This page follows a search among 15 crystals of space group Amm2 for a density of states near the Fermi level of 0.56 states/eV per atom, within 0.03 states/eV per atom. Each candidate gets its own PBE calculation in Quantum ESPRESSO. The table below lists the mean nearest-neighbour distance of each candidate from earlier calculations.

| candidate | mean nearest-neighbour distance (Å) |
|---|---|
| Ti3VCN3 | 2.0968 |
| Ni3Cu3Sn2 | 2.5837 |
| TiTaSi4 | 2.5188 |
| ZrHf3N2 | 2.2416 |
| Zr3VCN3 | 2.2184 |
| Ta2NbCN2 | 2.1075 |
| HfTiSi4 | 2.5380 |
| CoRu5Mo2 | 2.6550 |
| TaMoSi2Ge2 | 2.6910 |
| Hf3VCN3 | 2.2123 |
| NiIrGe | 2.3873 |
| Ti2TaPd3Ge3 | 2.5712 |
| LiBC5 | 1.5870 |
| W2MoSiC2 | 2.2557 |
| Nb2Co3Mo3 | 2.5792 |

Among crystals of space group Amm2, a larger mean nearest-neighbour distance mostly goes with a higher density of states near the Fermi level, according to earlier results. This guides which candidate we try.

First comes Ti2TaPd3Ge3, with a result of 0.52 states/eV per atom. The result is too low. Next comes Ni3Cu3Sn2, whose mean nearest-neighbour distance is larger at 2.5837 Å, and it yields 0.55 states/eV per atom. So this crystal is the one we look for, found after two runs.